Calculations with PET-MAD-S 1.6, run in UPET, are used here to find the biaxial strain in the (001) plane that brings the volume per atom of Ni4SiGe3 (Pm) to 13.06 Å³ within 0.02 Å³. Not every setting is open to calculation. Runs can be carried out at -2, -1, 0, +1 and +2 % only.

The search opens at −2 %, with a result of 12.75 Å³. It is well established that stretching a crystal usually gives it more volume. Given that the current value is too low, 0 % is the natural next choice, and it yields 12.96 Å³. A linear estimate puts the target at about +1.0 %. With +1 % as the closest available setting, the calculation returns 13.06 Å³. That meets the target within the tolerance, so no further runs are needed.